# Finding the thickness of a film with (11-20) faces that gives GaAlAs2 (P3m1) a chosen band gap

The task is to find the thickness of a film with (11-20) faces at which GaAlAs2 (P3m1) has a band gap of 1.54 eV. A result within 0.02 eV counts. We use r2SCAN+D4 in the unnamed plane-wave code. Our choice is limited to 4, 8, 12 and 16 Å. Any other setting is outside what we can compute.

We start at 4 Å. The result is 2.21 eV. We started at the extreme setting. The value was too high. So we can only move in one direction, and 8 Å comes next. It gives 1.81 eV.

We are closer, yet not there. Going further, to 16 Å, we get 1.47 eV. The target lies between the results at 8 Å and 16 Å. So we try 12 Å, which lies between them. It gives 1.53 eV. That meets the tolerance. No further runs are needed.